### Fe2CoNi (Cm): setting the density by pressure

Calculations in LAMMPS 22 Jul 2025 with EAM are used here. They should find the pressure at which Fe2CoNi (Cm) reaches a density of 8.561 g/cm³, within 0.030 g/cm³. For this search, the available settings are 0, 2.5, 5 and 10 GPa. Values in between cannot be calculated.

The search begins at 0 GPa, with a result of 8.409 g/cm³.

Our value is too low. Because pressure raises the density, the search moves toward 5 GPa. That run gives 8.686 g/cm³.

Next comes a linear estimate. The last two runs point to about 2.7 GPa. At 2.5 GPa, the closest setting, the result is 8.552 g/cm³.

It meets the tolerance. In total the search took three runs.